Among 16 crystals that contain fluorine, the one with a band gap of 9.16 eV, within 0.30 eV, was sought by calculating one candidate after another with HSE06@PBE in GPAW 26.7.0. The geometries were taken from an earlier relaxation with PBEsol. The mean atomic mass, already known for each candidate, is listed in the following table.

```
candidate         structure  mean atomic mass (u)
LuTeF                  R-3m                   107
KMgF3      cubic perovskite                    24
CaF2                 rutile                    26
InF3                   R-3c                    43
Rb2HgF4              I4/mmm                    64
CaLiAlF6               P312                    21
Ba3CdF8               Pm-3m                    56
CaCdF4                 Cmmm                    38
InOF                   Fddd                    50
RbBF4                  Cmcm                    29
AgSbF4                 Cmmm                    51
SrCd2F6               P-3m1                    47
Sr3MgHF7               Amm2                    35
RbO3F                   R3m                    30
Al2InF9              P4/mmm                    28
RbCdF3     cubic perovskite                    51
```

Earlier results for crystals that contain fluorine show that those with a higher mean atomic mass mostly have a smaller band gap, and this guided the choice of candidates. The search begins with SrCd2F6, which gives a band gap of 5.79 eV. Being too low, the result leads to CaLiAlF6, a candidate with a lower mean atomic mass of 21 u. Its calculation gives 10.14 eV. The value is too high, which points to a crystal with a higher mean atomic mass, and Al2InF9, whose mean atomic mass is 28 u, yields 6.82 eV. A linear estimate based on the last two results suggests a mean atomic mass of about 23 u. The nearest remaining candidate is KMgF3, at 24 u, with a result of 9.53 eV. Since the result lies above the target, the next candidate has a higher mean atomic mass. It is CaF2, at 26 u, and it gives 9.09 eV. The value is close enough to 9.16 eV to identify this crystal as the one sought, after five runs.